Among 10 crystals of space group P-43m, one with a Debye temperature of 739 K, within 10 K, was sought. The Debye temperature was calculated for one candidate at a time with MACE 0.3.16 at the MACE-MPA-0+D3(BJ) level.

For each candidate, the mean nearest-neighbour distance was determined in earlier calculations. These values are listed in the following table.

| candidate | mean nearest-neighbour distance (Å) |
|---|---|
| Si3SnC4 | 1.935 |
| CaMg7Si4 | 2.726 |
| Zr3TiNi4Ge4 | 2.474 |
| NbAg3Se4 | 2.545 |
| Ti4Co4SbAs3 | 2.433 |
| Al4Sb3As | 2.547 |
| SiSn3C4 | 2.019 |
| La4Pt4BiSb3 | 2.914 |
| Ti4Ni4Si3Ge | 2.385 |
| ZrTi3Ni4Ge4 | 2.425 |

Since, for crystals of space group P-43m, a larger mean nearest-neighbour distance has mostly been accompanied by a lower Debye temperature in earlier results, candidates are chosen with this in view.

The calculations began with Al4Sb3As, whose Debye temperature came out as 283 K. Since the last result was too low, a candidate with a smaller mean nearest-neighbour distance was taken. For Si3SnC4 (1.935 Å), 737 K was obtained. The target of 739 K is thus met within the tolerance, and the search is concluded after two runs.